Among 12 crystals that contain cobalt, the task is to identify a crystal whose maximum zone-centre phonon frequency without LO shift equals 240.4 cm⁻¹ within 5.0 cm⁻¹. Each candidate in turn is calculated with PET-OMat-S in UPET 0.3.1.

For all candidates the mean atomic mass is available in advance, as shown below.

```
candidate           mean atomic mass (u)
Co2Cu2Ag (R-3m)                     70.6
Al6CoPt5 (Cmmm)                     99.7
TiNbCo6 (P4/mmm)                    61.8
CoCuAuSn (P3m1)                    109.5
Mn2Co2N (Cmmm)                      48.3
Co3Ni3Mo2 (Pmmm)                    68.1
AlCo2Ni (P2_1/m)                    50.9
Co2Ni (I4/mmm)                      58.9
FeCoPt2 (P4/mmm)                   126.2
FeCoNiPt (Pm)                       92.1
MnFe2CoNi12 (R-3m)                  58.1
Fe4Co3Pd (Cmmm)                     63.3
```

Earlier results suggest a useful rule for crystals that contain cobalt: where the mean atomic mass is higher, the maximum zone-centre phonon frequency without LO shift is mostly lower. The search followed this rule in choosing candidates. The search begins with Fe4Co3Pd, for which the calculation gives 261.2 cm⁻¹. This is too high, so a crystal with a higher mean atomic mass is tried next: Co3Ni3Mo2, whose mean atomic mass is 68.1 u. It gives 240.3 cm⁻¹. At 240.3 cm⁻¹, Co3Ni3Mo2 falls within the tolerance, and it is taken as the answer. In all, two runs were needed.